A search is made among 15 crystals that contain rubidium for a volume per atom of 15.48 Å³, within 0.20 Å³. One candidate at a time is calculated, with PBE+U in VASP 6.6.1. For guidance, the already known mean atomic mass of every candidate is tabulated below.

```
candidate            mean atomic mass (u)
RbNa2Mn2F7 (I4/mmm)                 31.19
RbLi6VO6 (R-3m)                     19.57
RbMnGaF6 (Imma)                     36.01
RbNiPbF7 (Cmcm)                     48.43
Rb2LiVF6 (R-3m)                     34.28
RbMnFeF6 (C2/c)                     34.47
Rb4NiSi2O7 (P-1)                    40.62
Rb2Co2Sb2O7 (C2/m)                  49.56
Rb2V4O9 (P4_2/m)                    34.58
RbK2Ni2O4 (Cmcm)                    38.34
Rb2MgFeF6 (R-3m)                    36.51
Rb2MnCu3F10 (P-1)                   37.91
Rb4V2NiO6 (C2/m)                    46.03
RbKMnO2 (C2/c)                      42.30
Cs2RbCrO3 (P2_1/c)                  64.47
```

Previous results for crystals that contain rubidium indicate that a higher mean atomic mass mostly comes with a larger volume per atom. Candidates were chosen with this in mind. First candidate: Cs2RbCrO3. Result: 23.47 Å³. Since the last value exceeds the target, a candidate with a lower mean atomic mass is chosen. RbK2Ni2O4 (38.34 u) gives 16.99 Å³. A straight line through the last two results puts the target at a mean atomic mass of about 32.25 u. Of those left, RbNa2Mn2F7 comes nearest (31.19 u) and gives 15.47 Å³. The crystal sought has been found.